**Target Fermi velocity of AlGa (C2/m) and the corresponding biaxial strain in the (001) plane**

Calculations with PBEsol in SIESTA were used to find the biaxial strain in the (001) plane at which AlGa (C2/m) attains a Fermi velocity of 13.025 ×10⁵ m/s, within 0.005 ×10⁵ m/s. The settings available for the runs are limited to 0, +1, +2 and +3 %.

A first run was made at 0 % and gave 12.869 ×10⁵ m/s. Since the first run, at the outermost setting, gave too low a value, only one direction was left open. Accordingly, +2 % was examined next, and 13.039 ×10⁵ m/s was obtained. The results at 0 % and +2 % bracket the target. At +1 %, between them, 13.014 ×10⁵ m/s was obtained. Between +1 % and +2 %, two neighbouring settings, the target of 13.025 ×10⁵ m/s is passed, but neither result lies within the tolerance. The nearer one belongs to +1 % and amounts to 13.014 ×10⁵ m/s. On a straight line between the two, the target would be reached at about +1.4 %.